Search among crystals that contain cadmium for a wanted band gap

The aim is to identify, among 12 crystals that contain cadmium, one with a band gap of 0.869 eV (within 0.040 eV), calculating candidates one after another with PBE in GPAW 26.7.0 with local orbitals. For each candidate, the known mean atomic mass is given in the following table.

| candidate | structure | mean atomic mass (u) |
|---|---|---|
| HgCdTe2 | P1 | 142.1 |
| Cd7Te4Se2S | Cm | 106.2 |
| CdS | zinc blende | 72.2 |
| ZnCdSe2 | P3m1 | 83.9 |
| MgCdSeS | P3m1 | 61.9 |
| CdS | wurtzite | 72.2 |
| CdHgSeS | R3m | 106.0 |
| Cd2TeS | P-4m2 | 96.1 |
| Mg2Cd2Te3Se | Amm2 | 91.9 |
| Cd4SeS3 | Cm | 78.1 |
| HgCdSe2 | C2 | 117.7 |
| MgCdGe2O6 | R3 | 37.8 |

Earlier results for crystals that contain cadmium show that those with a higher mean atomic mass mostly have a smaller band gap. This trend guided the choice of candidates.

First in line is CdS (wurtzite), yielding 1.125 eV. Too high. A crystal with a higher mean atomic mass is chosen, ZnCdSe2 (83.9 u), and gives 0.632 eV. A linear estimate from the last two results places the target near a mean atomic mass of 78.3 u, so Cd4SeS3, at 78.1 u the closest among those left, is calculated next. It yields 0.874 eV. This matches 0.869 eV within the tolerance, and the search ends with this crystal.